### Target elastic constant C11 among crystals that contain arsenic

The aim is to find, among 9 crystals that contain arsenic, a crystal whose elastic constant C11 is 133 GPa within 2 GPa. Each candidate is calculated in turn with PET-OMAD-S+D3(BJ) in UPET 0.3.1. Previous calculations give the mean nearest-neighbour distance of all candidates. They are shown in the following table.

| candidate | structure | mean nearest-neighbour distance (Å) |
|---|---|---|
| Ca3Ag3Sb2As | P-62m | 2.8193 |
| In7Sb2As5 | R3m | 2.6399 |
| Al7Sb2As5 | R3m | 2.4679 |
| AlGa2As2P | I-4m2 | 2.3879 |
| Ga5As4P | R3m | 2.3949 |
| Al2InSb2As | I-4m2 | 2.5802 |
| GaBAsN | P-6m2 | 1.8911 |
| GaInAs2 | P-4m2 | 2.4868 |
| Ga7Sb2As5 | R3m | 2.4563 |

Among crystals that contain arsenic, a larger mean nearest-neighbour distance mostly goes with a lower elastic constant C11. This is known from earlier results. We use it to choose the next candidate. For GaInAs2, the first candidate, the elastic constant C11 is 108 GPa. The value lies below the target. The next choice is Ga5As4P, with a smaller mean nearest-neighbour distance of 2.3949 Å. It gives 134 GPa. This crystal meets the target within the tolerance. The search is complete.